## Finding the pressure at which KCl (rock salt) reaches a target lattice parameter a

We look for the pressure that brings the lattice parameter a of KCl (rock salt) to 5.85 Å (tolerance 0.03 Å), using PW91 in Quantum ESPRESSO. Runs are possible only at 0, 2, 4 and 8 GPa.

Starting at 0 GPa, the calculation returns 6.35 Å. The current result is too high. It is known that pressure usually shortens the lattice parameters. This points to 2 GPa, which gives 6.15 Å. By a straight line through the two latest runs, the target falls at about 5.0 GPa. The closest setting, 4 GPa, yields 6.02 Å. A straight line through the last two results puts the target at roughly 6.6 GPa. At 8 GPa, the nearest setting available, the value is 5.83 Å. The value falls within the tolerance. No further run is needed.